Here we're looking for the pressure that gives Cs2LiSbI6 (Fm-3m) a lattice parameter a of 11.3760 Å, within 0.0400 Å. The calculations are done with PBEsol in VASP. Keep in mind that the choices are 0, 1.5, 3 and 6 GPa. We can't do a run at any other setting.

First try: 0 GPa, which gives 11.7912 Å. We know that pressure usually shortens the lattice parameters. With the current value too high, the sensible next step is 3 GPa, and that gives 11.2901 Å.

Somewhere between 0 GPa and 3 GPa is where we want to be. At 1.5 GPa, which lies in that range, we get 11.4971 Å. So the search ends without a match. The settings 1.5 GPa and 3 GPa sit next to each other and bracket 11.3760 Å, yet both miss the tolerance. The best we have is 3 GPa with 11.2901 Å, and interpolating linearly puts the target at roughly 2.4 GPa.

The table below lists every run described so far, in the order it was made.

| pressure (GPa) | a (Å) |
|---|---|
| 0 | 11.7912 |
| 3 | 11.2901 |
| 1.5 | 11.4971 |